Among 13 crystals that contain thallium, we seek one whose band gap is 1.1 eV, to within 0.1 eV. Each candidate is calculated in turn with HSE06@PBE, using GPAW. Before these calculations, the structures were relaxed with a different method, PBEsol.

The table below gives the mean atomic mass of every candidate, which is known beforehand.

```
candidate       structure  mean atomic mass (u)
AlTlAsP               R3m                 84.31
RbTlBr4            P2_1/c                101.58
GaTlTeSe             Ama2                120.17
Na8Tl2Br2Cl3F5         Pm                 47.69
InTlS2           P6_3/mmc                 95.83
MgZnTl2H6           Fm-3m                 50.45
Cs2Tl2Br3Cl3         Fmm2                102.06
CsTlF2             P4/mmm                 93.82
AlTlAsP              Pmm2                 84.31
Zr2GaTlO6            Amm2                 55.25
TlBiTe2              R-3m                167.14
InTlS2             I4/mcm                 95.83
CsTlSn2Cl6         P4/mmm                 78.74
```

Among crystals that contain thallium, a higher mean atomic mass has mostly gone together with a smaller band gap in earlier results. We use this tendency to choose among the candidates.

Starting with Zr2GaTlO6, we obtain 2.8 eV.

The value lies above the target, which points to a crystal with a higher mean atomic mass. For Cs2Tl2Br3Cl3, with 102.06 u, the result is 0.9 eV.

The value lies below the target, which points to a crystal with a lower mean atomic mass. For InTlS2 (P6_3/mmc), with 95.83 u, the result is 0.7 eV.

The rule of thumb fails for InTlS2 (P6_3/mmc), whose result lies further from the target. Other factors besides the mean atomic mass must play a part. We continue the search. Since the value is too low, the next candidate should have a lower mean atomic mass. We choose AlTlAsP (R3m) (84.31 u), which gives 0.8 eV.

The result falls short of the target. We therefore turn to CsTlSn2Cl6, whose mean atomic mass is lower at 78.74 u, and obtain 1.1 eV.

The value is within the tolerance of the target, and this crystal is the one sought.